Question: which of 10 crystals that contain aluminium has a formation energy of −2.320 eV/atom, within 0.100 eV/atom? Method: PBEsol in VASP 6.6.1, one candidate per run.

Earlier calculations give the mean nearest-neighbour distance of each candidate. They are listed below.

| candidate | mean nearest-neighbour distance (Å) |
|---|---|
| Al8Ge5B (R-3m) | 2.453 |
| YSc4Al2InN8 (Pm) | 2.159 |
| YAl4Ni3 (Im-3m) | 2.675 |
| Al2Ni2CuAg5 (Pm) | 2.626 |
| Al6Co2Pt (Immm) | 2.439 |
| Al2GaInO6 (R3) | 1.922 |
| AlRu2Mo (P4/mmm) | 2.622 |
| AlAgTeS (C2) | 2.440 |
| AlInO3 (R32) | 1.973 |
| AlGa3Bi3N (Pmm2) | 2.481 |

The choice is guided by earlier results for crystals that contain aluminium. In these, a larger mean nearest-neighbour distance mostly comes with a higher formation energy. YAl4Ni3 is calculated first. It gives −0.079 eV/atom. This is too high. A crystal with a smaller mean nearest-neighbour distance is next: YSc4Al2InN8, with 2.159 Å. It gives −1.483 eV/atom. Above the target. The search turns to Al2GaInO6, whose mean nearest-neighbour distance is 1.922 Å, a smaller value. Its result is −2.440 eV/atom. By a straight line through the last two results, the target lies at a mean nearest-neighbour distance of about 1.952 Å. Among those not yet calculated, AlInO3 is closest, with 1.973 Å. Its result is −2.320 eV/atom. The crystal meets the target. No further candidates are needed.